Finding the pressure that gives LiZnP (half-Heusler) a desired density

Using GPAW 26.7.0 with rSCAN, we looked for the pressure at which LiZnP (half-Heusler) attains a density of 4.188 g/cm³, accepting results within 0.030 g/cm³. Runs are available at 0, 3, 6, 9 and 12 GPa and at no other settings.

Our first calculation was done at 0 GPa. It yields 3.697 g/cm³. The value so far is too low. Since pressure raises the density, the next run moved to 6 GPa, which gave 3.975 g/cm³. From a straight line through the last pair of results, the target should be reached near 10.6 GPa. The nearest setting available to us is 12 GPa, and it yields 4.204 g/cm³. This meets the target of 4.188 g/cm³ within the tolerance, which concludes the search.

We list the complete sequence of runs below, from first to last.

| pressure (GPa) | density (g/cm³) |
|---|---|
| 0 | 3.697 |
| 6 | 3.975 |
| 12 | 4.204 |